Search among crystals of space group P3 for a given band gap

Among 8 crystals of space group P3, the search is for one with a band gap of 3.111 eV within 0.080 eV, using HSE06 calculations in the unnamed plane-wave code, one candidate at a time.

From earlier calculations, the mean nearest-neighbour distances of the candidates are as follows.

<table>
<tr><th>candidate</th><th>mean nearest-neighbour distance (Å)</th></tr>
<tr><td>Ba2Al3GaO8</td><td>1.912</td></tr>
<tr><td>Ba2GaFe3O8</td><td>1.991</td></tr>
<tr><td>Ba2Al3FeO8</td><td>1.912</td></tr>
<tr><td>Ba2GaIn3O8</td><td>2.075</td></tr>
<tr><td>Ba2ScAl3O8</td><td>1.920</td></tr>
<tr><td>Ba2AlGa3O8</td><td>1.948</td></tr>
<tr><td>Ba2Al3InO8</td><td>1.924</td></tr>
<tr><td>Ba2Sc3GaO8</td><td>2.011</td></tr>
</table>

In earlier results for crystals of space group P3, the band gap is mostly smaller where the mean nearest-neighbour distance is larger. This is used to choose the next candidate.

A first calculation, for Ba2Sc3GaO8, yields a band gap of 4.785 eV.

The value lies above the target, so the search turns to a larger mean nearest-neighbour distance and takes Ba2GaIn3O8, at 2.075 Å. This gives 3.183 eV.

That value lies close enough to 3.111 eV, and this crystal ends the search after two runs.